The task is to find, among 15 crystals that contain yttrium, a crystal with a band gap of 2.9 eV, within 0.1 eV. The band gap is computed for one candidate after another, using r2SCAN in the unnamed plane-wave code. Earlier calculations give the mean nearest-neighbour distance of each candidate. The table below lists these values.

```
candidate,structure,mean nearest-neighbour distance (Å)
Y2Sc2O,P4/mmm,2.524
YSc2Ga2N5,R-3m,2.216
LiY2Si2,P4/mbm,2.703
Y2Pt2O7,Fd-3m,2.070
Y3Sc2InP6,P3m1,2.746
Y3AlO,Pm-3m,2.555
Y3NbO7,Pnma,2.089
La2Y2Sc2O9,P3m1,2.237
YScV2O8,I-4,1.816
LaYSiGeO7,P1,1.792
Y2CO,R-3m,2.470
Lu2YAlN4,R3m,2.290
YSc2AlN4,I4/mmm,2.142
Y3Ag4,R-3,2.928
YGe3,Cmcm,2.604
```

For crystals that contain yttrium, earlier results link the mean nearest-neighbour distance to the band gap. A larger mean nearest-neighbour distance mostly comes with a smaller band gap. The search follows this trend.

1. The search begins with Y3Ag4, which gives 0.0 eV.
2. Too low. Next comes Lu2YAlN4, with a smaller mean nearest-neighbour distance of 2.290 Å. It yields 0.6 eV.
3. We are below the target. We therefore move to a smaller mean nearest-neighbour distance. The candidate YScV2O8 has 1.816 Å and gives 2.9 eV.

The tolerance is met. We have found the crystal after three runs.